Selecting from crystals that contain hafnium by minimum direct gap

This entry records a search among 9 crystals that contain hafnium for one with a minimum direct gap of 2.3 eV, within 0.1 eV. Candidates are calculated one after another with HSEsol, using VASP 6.6.1. The geometries come from an earlier relaxation with LDA.

Each candidate's mean atomic mass is available beforehand and is given in the table.

```
candidate     structure  mean atomic mass (u)
HfO2             P3_121                  70.2
Hf3TiO8            Immm                  59.3
Ba2HfPbO6        P4/mmm                  75.6
HfHg2Se4            I-4                 127.9
Y4ZrHfSi2O14         Cm                  41.2
Hf2SiGeO8           I-4                  48.8
HfO2           P4_2/mnm                  70.2
Ba2ZrHfO6        P4/mmm                  64.0
HfTiO4            I-4m2                  48.4
```

For crystals that contain hafnium, previous results suggest that the minimum direct gap is mostly smaller when the mean atomic mass is higher, and the candidates are chosen with this in mind.

Starting with Y4ZrHfSi2O14, the result is 6.3 eV.

This is too high, so a crystal with a higher mean atomic mass is tried next: HfHg2Se4, whose mean atomic mass is 127.9 u. It gives 2.3 eV.

That matches the target of 2.3 eV, and the search stops after two runs.